MgHgS2 (P3m1) and its transverse strain: a scan of strain along [0001] under uniaxial stress

To find the strain along [0001] under uniaxial stress giving MgHgS2 (P3m1) a transverse strain of 0.55 % (tolerance 0.06 %), a series of SevenNet-l3i5 calculations was carried out in SevenNet. The settings open to calculation are limited to -2, -1, +1 and +2 %.

The initial calculation, at +2 %, returns -0.56 %. At this stage the result is too low. It is known that a crystal that is stretched in one direction usually shrinks across it, so the search moved to -1 %, which gave 0.29 %.

The last two runs, joined by a straight line, reach the target at approximately -1.9 %. The next run is therefore at -2 %, which gives 0.59 %. This meets the target within the tolerance, so the search is complete after three runs.